### Finding the strain along [010] under uniaxial stress at which NaLaZr2O6 (Imm2) reaches a given mean nearest-neighbour distance

In this exercise we look for the strain along [010] under uniaxial stress at which NaLaZr2O6 (Imm2) has a mean nearest-neighbour distance of 2.1496 Å, within 0.0006 Å. The calculations are done with PBEsol in SIESTA 5.4.2. We are restricted to the settings -1, 0, +1 and +2 %, and no other runs can be performed.

Our first run is made at 0 %, and it gives 2.1441 Å.

So far the value is too low. Since stretching a crystal usually moves its atoms apart, the next setting should lie on the side that corrects this, and we therefore try +2 %, which gives 2.1496 Å.

Since this is close enough to the target of 2.1496 Å, no further runs are needed.